Our goal was a Debye temperature of 305.6 K, within 0.6 K, for Sr3SbN (Pm-3m). The question was which biaxial strain in the (111) plane gave this, and we found out by calculation with PBEsol in Quantum ESPRESSO 7.5. We restricted ourselves to 0, +0.8, +1.6 and +2.4 %, because no calculations could be carried out at any other setting.

Our first run was at +1.6 %. It gave 310.1 K.
The result was too high. With only one point we could not know which way to go, so a second run at +0.8 % followed. It gave 314.2 K.
From the last two points, a straight line gave about +2.48 % for the target. The nearest available setting was +2.4 %. It gave 306.0 K.
Since this was close enough to the target of 305.6 K, no further runs were needed.

The table below lists all the runs described above, in the order in which they were made.

```
strain (%)  elastic Debye temperature (K)
1.6                                 310.1
0.8                                 314.2
2.4                                 306.0
```